This page records a search among 13 crystals of space group P-3m1 that contain tellurium for a band gap of 1.806 eV (tolerance 0.070 eV). Calculations were done one by one with r2SCAN+D3(BJ) in VASP 6.6.1. From earlier calculations I have the mean nearest-neighbour distance for every candidate:

```
candidate     mean nearest-neighbour distance (Å)
Nd2TeO2                                     2.502
BTe                                         1.988
Mg2In2Te2Se3                                2.652
MoTeSe                                      2.598
BeTe                                        2.450
Bi4TeSe                                     3.045
Mg2Ga2Te2S3                                 2.427
Zr2TeSe3                                    2.742
GaTlTeSe                                    2.642
ZrSnTe4                                     2.924
Sb2Te3                                      3.027
Al2TeSe                                     2.544
Hf2TiTe6                                    2.840
```

In earlier results for crystals of space group P-3m1 that contain tellurium, the band gap is mostly smaller when the mean nearest-neighbour distance is larger. This trend guides the choice.

First candidate: MoTeSe, with 0.573 eV.

To bring the value up I chose BTe, with a smaller mean nearest-neighbour distance (1.988 Å). It gives 1.766 eV.

That matches the target of 1.806 eV within the tolerance, so this crystal is the one, found after two runs.